This search runs through 10 crystals that contain nitrogen, one TPSS calculation in VASP at a time, until a density of 8.44 g/cm³, within 0.30 g/cm³, turns up. The mean atomic mass of every candidate is already known, as the table below lists.

| candidate | mean atomic mass (u) |
|---|---|
| Al2PN (R3m) | 24.74 |
| GaInAsN (P3m1) | 68.37 |
| Ga3B2N5 (I-4m2) | 30.08 |
| TaN (WC type) | 97.48 |
| HfMoN2 (P312) | 75.61 |
| ZnGeN2 (P3m1) | 41.51 |
| Al2In3BN6 (P31m) | 41.11 |
| MgBe2N2 (P-3m1) | 14.07 |
| AlGa3P2N2 (P3m1) | 40.76 |
| Li6I3N (P-3m1) | 43.63 |

In earlier results for crystals that contain nitrogen, candidates whose mean atomic mass is higher mostly have a density that is higher. This guides which one the search tries. TaN goes first, with a density of 14.86 g/cm³. Since the value lies above the target, we choose Li6I3N for its lower mean atomic mass, 43.63 u. Its result is 3.62 g/cm³. A linear estimate from the last two results points to a mean atomic mass near 66.72 u. The closest candidate left is GaInAsN, at 68.37 u, which yields 5.99 g/cm³. The result falls short. The next candidate, HfMoN2, has a higher mean atomic mass of 75.61 u and yields 11.47 g/cm³. The search rule and the data collected over four runs agree on where to look: a mean atomic mass between 68.37 u and 75.61 u. The list of untried candidates, however, holds nothing in that interval, and the search ends there. Of all the crystals tested, GaInAsN comes closest, with 5.99 g/cm³.